## Selecting a crystal by its formation energy from among crystals of space group P6_3mc

We search 11 crystals of space group P6_3mc for one whose formation energy equals −2.093 eV/atom within 0.090 eV/atom. Each candidate requires a calculation with PBE+U, carried out in VASP 6.6.1. The following table gives the known mean atomic mass of every candidate.

```
candidate   mean atomic mass (u)
ScMn3ZnO8                     31
Eu3Au8Sn4                    167
TaCr3Ag2O8                    49
Na3Tl3FeO4                    73
Ba3Cr2SnO9                    52
Gd3Cu8Pb4                    121
Rb3K3MnO4                     45
Ba3Cr2TeO9                    53
Pr4Eu3Ir3                    160
Mn3HgOF6                      45
Na2Cr3SnO8                    32
```

For crystals of space group P6_3mc, earlier results indicate that a higher mean atomic mass mostly goes with a higher formation energy, and the choice of candidates is guided by this. The search opens with Gd3Cu8Pb4. Its formation energy is −0.137 eV/atom. The result exceeds the target. The next candidate therefore has a lower mean atomic mass: ScMn3ZnO8 (31 u), which gives −2.260 eV/atom. A linear estimate from the last two results suggests a mean atomic mass of about 38 u. The closest remaining candidate is Na2Cr3SnO8, at 32 u, which yields −2.098 eV/atom. This crystal is therefore the one that was sought, and the search ends here.